At what strain along [010] under uniaxial stress does the transverse strain of MgZn2CdO4 (Cm) reach -0.57 %, within 0.10 %? Calculations with PET-OMat-S in UPET 0.3.1 were used to find out. Bear in mind that we can only look at -3, -1.5, +1.5 and +3 %, since those are the settings for which runs can be done here.

The first run, at -3 %, gives 1.01 %. The value so far is too high. Since a crystal that is stretched in one direction usually shrinks across it, the next setting to try is +1.5 %, which gives -0.53 %. That meets the target within the tolerance, which ends the search after two runs.